The aim is to identify one of 11 crystals that contain indium with a minimum direct gap of 1.1 eV, accurate to 0.1 eV, and r2SCAN calculations in the unnamed code are carried out candidate by candidate. The table below lists the formation energy of each candidate, taken from earlier calculations.

```
candidate   structure  formation energy (eV/atom)
Ga2InN3         P-3m1                      -0.033
AlInCu2O4        C2/m                      -1.747
Ga2In2As3P        R3m                      -0.399
In5BP6             Cm                      -0.261
Al3InSb3As        R3m                      -0.309
InCuTe2         P-4m2                      -0.363
GaInO3            R3c                      -1.926
Al2In3N5         Imm2                      -0.651
Al2InAsP2        P3m1                      -0.567
GaIn3As4         Pmm2                      -0.393
Ba3In2O5F2     I4/mmm                      -2.787
```

Since earlier results for crystals that contain indium show that those with a higher formation energy mostly have a smaller minimum direct gap, the formation energy of each candidate offered a guide to where its minimum direct gap would lie. The search starts with Ga2In2As3P, for which the calculation gives 0.4 eV. Since the target is undershot, the next candidate is Al2In3N5, whose formation energy is lower at -0.651 eV/atom, and it returns 1.1 eV. The crystal thus satisfies the requirement, and the search concluded after two runs.